Target: a band gap of 1.419 eV within 0.060 eV, among 11 crystals that contain mercury. Each candidate is calculated in turn with HSE06 in VASP 6.6.1. Before these calculations, all structures were relaxed with r2SCAN.

Known mean atomic mass of each candidate:

```
candidate          mean atomic mass (u)
ZnHgTeS (P3m1)                      106
Hg3P2 (Pn-3m)                       133
Hg2TeS (Fmmm)                       140
Mg3Hg2Se5 (I-4m2)                    87
MgHgTe2 (P-4m2)                     120
ZnCdHg2Te4 (Pmm2)                   136
CdHgSeS (P3m1)                      106
MgHg4S5 (I-4m2)                      99
In2HgTe4 (I-4)                      134
HgPbTe2 (P4/mmm)                    166
HgCdTe2 (P3m1)                      142
```

For crystals that contain mercury, earlier results link a higher mean atomic mass mostly to a smaller band gap. The choice of candidates follows this.

First candidate: ZnHgTeS, 0.586 eV. Since the target is undershot, the next candidate is Mg3Hg2Se5, whose mean atomic mass is lower at 87 u, and it returns 1.435 eV. Match found after two runs: this crystal meets 1.419 eV within tolerance.